### Which strain along [010] under uniaxial stress brings the minimum direct gap of GeS (Pnma) to a set value?

For GeS (Pnma), find the strain along [010] under uniaxial stress that gives a minimum direct gap of 1.13 eV, to within 0.01 eV. You compute each setting with LDA in PySCF 2.15.1. All calculations use geometries relaxed beforehand with rev-vdW-DF2. Only the settings -2, -1, 0, +1 and +2 % are available for runs.

The search begins at 0 %, which gives 1.08 eV. This lies too low. To learn which way the value moves, a second run at +1 % follows, giving 1.13 eV. With this result the search is complete.